## Setting the mean nearest-neighbour distance of MgO (rock salt) through the biaxial strain in the (111) plane

The question here is at which biaxial strain in the (111) plane the mean nearest-neighbour distance of MgO (rock salt) reaches 2.108 Å, within 0.002 Å. I answered it with PBE calculations in Quantum ESPRESSO. I should say that runs are possible at -1.6, -0.8, 0, +0.8 and +1.6 % and at nothing in between.

The first run, at 0 %, gave 2.128 Å. Up to now the value is too high. It is known that stretching a crystal usually moves its atoms apart. Following that, the search moves on to -0.8 %, where the result is 2.118 Å.

A straight line through the last two runs reaches the target at about -1.60 %. The nearest setting available is -1.6 %, which gave 2.109 Å. That meets the target within the tolerance, so there was no need to go further. In all, the search used three runs.

Here are all the runs described above, in the order I made them.

```
strain (%)  mean nearest-neighbour distance (Å)
0                                         2.128
-0.8                                      2.118
-1.6                                      2.109
```